At which pressure does the Fermi velocity of Au3Ge (Fm-3m) reach 12.94 ×10⁵ m/s, within 0.05 ×10⁵ m/s? Calculations with r2SCAN in VASP 6.6.1 answer this. The runs are limited to 0, 5, 10 and 15 GPa.

We start at 0 GPa. The result is 12.14 ×10⁵ m/s.
The first run sat at the edge of the available settings. Its value came out too low. All remaining candidates lie on one side, and 5 GPa is next. It yields 12.67 ×10⁵ m/s.
That step helped, but not enough. We go on to 10 GPa. There the value is 12.91 ×10⁵ m/s.
This result meets the target. The search stops after three runs.

The table gives each run in the sequence in which it was done.

| pressure (GPa) | mean Fermi velocity (×10⁵ m/s) |
|---|---|
| 0 | 12.14 |
| 5 | 12.67 |
| 10 | 12.91 |